The question was at which pressure the Fermi velocity of Be2PtRu (P4/mmm) reaches 4.998 ×10⁵ m/s, to within 0.010 ×10⁵ m/s. I've tried to answer it with PBE calculations in FLEUR. The structures had already been relaxed with PBEsol before any of these calculations. Bear in mind that the only settings available for runs are 0, 2, 4, 6 and 8 GPa.

At 0 GPa, the starting point, the result was 4.943 ×10⁵ m/s. The opening run took the setting at one limit of the range and fell short. Every remaining candidate therefore lay on one side, and 4 GPa came next, giving 5.046 ×10⁵ m/s. Going by a straight line through the two most recent runs, the target should lie near 2.1 GPa. I used the nearest available setting, 2 GPa, which gave 4.994 ×10⁵ m/s. So 2 GPa does the job, giving 4.994 ×10⁵ m/s against the target of 4.998 ×10⁵ m/s, and it took three runs.

All the runs are set out below in chronological order.

| pressure (GPa) | mean Fermi velocity (×10⁵ m/s) |
|---|---|
| 0 | 4.943 |
| 4 | 5.046 |
| 2 | 4.994 |